Worked exercise: finding the share of Sb replaced by As that gives AlGa5Sb6 (C222) a chosen Debye temperature

Our target is a Debye temperature of 247.9 K for AlGa5Sb6 (C222), with a tolerance of 3.0 K. The quantity to vary is the share of Sb replaced by As. Calculations are done with MACE-MPA-0+D3(BJ) in MACE. The calculations are limited to the settings 0, 33.3, 66.7, 83.3 and 100 %.

A first calculation at 0 % yields 238.9 K. A first result below the target at the outermost setting leaves only one direction open. The search therefore turns to 66.7 % and finds 276.8 K.

The results at 0 % and 66.7 % bracket the target. The next run is at 33.3 %, between the two. This gives 256.2 K. No available setting meets the tolerance. The target 247.9 K falls between the results for 0 % and 33.3 %, which are neighbours. We report 33.3 % as the closest, giving 256.2 K. Linear interpolation puts the target near 17 %.